Which of the crystals of space group C2/m has the wanted density

The question is which of 9 crystals of space group C2/m reaches a density of 1.8 g/cm³ within 0.3 g/cm³. Each candidate gets its own PBE calculation in VASP. I already have the mean atomic mass for all candidates, as follows.

```
candidate  mean atomic mass (u)
Cr                           52
HgS2                         88
HfSn3Se8                     97
Al3H2                        17
NiO2                         30
ZrNb2N4                      48
MnCuO2                       38
Tl                          204
Hf2TaN4                      85
```

In earlier results for crystals of space group C2/m, the mean atomic mass and the density mostly rise together, with a higher mean atomic mass usually meaning a higher density. This guides my choice.

The first run, on Tl, gives 10.8 g/cm³. That is too high, so I take a crystal with a lower mean atomic mass: MnCuO2, with 38 u. It gives 5.3 g/cm³. To bring the value down I go to a lower mean atomic mass: Al3H2 at 17 u gives 1.7 g/cm³. That matches the target of 1.8 g/cm³, so the search ends here after three runs.